We seek, among 13 crystals that contain lutetium, a crystal with a mean nearest-neighbour distance of 1.932 Å to within 0.040 Å. Each candidate is calculated in turn with r2SCAN, using VASP. The mean atomic mass is already known for every candidate and is listed in the table below.

| candidate | structure | mean atomic mass (u) |
|---|---|---|
| LuYO3 | P3m1 | 62 |
| Lu2VAsS8 | I-4m2 | 61 |
| LuAlO3 | Cm | 50 |
| LuVS4 | I4_1/amd | 59 |
| Lu2TaN3O | Immm | 84 |
| LuSbO3 | R-3 | 69 |
| LuTe | rock salt | 151 |
| CsLuCdTe3 | Cmcm | 134 |
| Lu4CoSn8 | Pmm2 | 131 |
| Lu3InC | Pm-3m | 130 |
| LuTaO4 | I4_1/amd | 70 |
| LuCu5 | P6/mmm | 82 |
| Lu3Sc5Te | P-62m | 97 |

For crystals that contain lutetium, earlier results suggest a simple guide: a higher mean atomic mass usually comes with a larger mean nearest-neighbour distance. The choice of candidates follows this rule.

Taking LuVS4 as the first candidate, we obtain a mean nearest-neighbour distance of 2.235 Å. To bring the result down, a crystal with a lower mean atomic mass is chosen, namely LuAlO3 at 50 u, and it yields 1.924 Å. This meets the target 1.932 Å within the tolerance, and the search among the crystals concludes after two runs.